At which biaxial strain in the (010) plane does the in-plane stress of HfTiV2O8 (Cmm2) reach -12.7 GPa, within 1.0 GPa? Calculations with PET-OMat-S in UPET 0.3.1 are used to find out. Runs can be performed at -2, -1, +1 and +2 % and at no other settings.

At -1 %, the starting point, the result is -5.9 GPa. The current result is too high, and more stretching needs more tensile stress. This points to -2 % as the next setting. The run there gives -12.3 GPa. With the target at -12.7 GPa, the result falls within the tolerance. The search therefore stops.